In this example we had 9 crystals that contain oxygen and wanted to find one with a density of 6.118 g/cm³, within 0.200 g/cm³. We calculated the density with r2SCAN in the unnamed plane-wave code, one candidate at a time. Before starting, we collected the known mean atomic mass of each candidate in a table.

```
candidate  structure  mean atomic mass (u)
HfSi3O8         C2/m                 32.56
FePbO2        P4/mmm                 73.76
Ba2TaBiO6      Fm-3m                 76.06
NaTa2O5         Cmmm                 58.11
Ti3VO8          Immm                 26.88
Ca2SnO4         Pbam                 37.55
NiPdO2          R-3m                 49.28
IrO2          rutile                 74.74
MgWO4       I4_1/amd                 45.36
```

Our choice was guided by earlier results for crystals that contain oxygen. In those, a higher mean atomic mass had mostly come with a higher density.

The first candidate was NiPdO2, and its density came out as 7.746 g/cm³. Since the value was too high, the next candidate needed a lower mean atomic mass. We took Ca2SnO4 (37.55 u), which gave 4.790 g/cm³. A straight line through the last two results put the target at a mean atomic mass of about 42.82 u. Of the candidates left, MgWO4 came nearest (45.36 u), and it gave 5.940 g/cm³. That was close enough, and we had found the crystal we were after.